Control of the density of WS2 (P6_3/mmc) through the biaxial strain in the (0001) plane

This section finds the biaxial strain in the (0001) plane that gives WS2 (P6_3/mmc) a density of 8.43 g/cm³, within 0.04 g/cm³. All runs used GFN1-xTB as implemented in tblite. Only -3, -1.5, 0, +1.5 and +3 % are available as settings for the runs.

Starting at 0 %, we obtain 8.04 g/cm³. The current result is too low. Because stretching a crystal usually lowers its density, the search moved to -3 %, which gave 8.45 g/cm³. The target was 8.43 g/cm³, and this result is within the tolerance. The search ended after two runs. From interpolation between the runs, we estimate that 8.43 g/cm³ is met exactly at about -2.85 %.